**Reaching a target ionisation energy for SrH2 (fluorite) by varying the thickness of a film with (111) faces**

To find the thickness of a film with (111) faces for which the ionisation energy of SrH2 (fluorite) equals 4.08 eV within 0.02 eV, we run a series of PBE calculations in Quantum ESPRESSO 7.5. The choice is restricted to the settings 6.8, 10.2, 13.5 and 16.9 Å, since runs are possible at these values only.

The first run, at 16.9 Å, gives 4.01 eV. Next came 10.2 Å, which gave 4.18 eV. It was chosen because the first run, made at the outermost setting, had produced a value that was too low, leaving only the settings on one side. The runs at 10.2 Å and 16.9 Å fall on either side of the target. A run at 13.5 Å, between the two, gives 4.08 eV. This is close enough to the target of 4.08 eV, within the tolerance, and the search ends after three runs.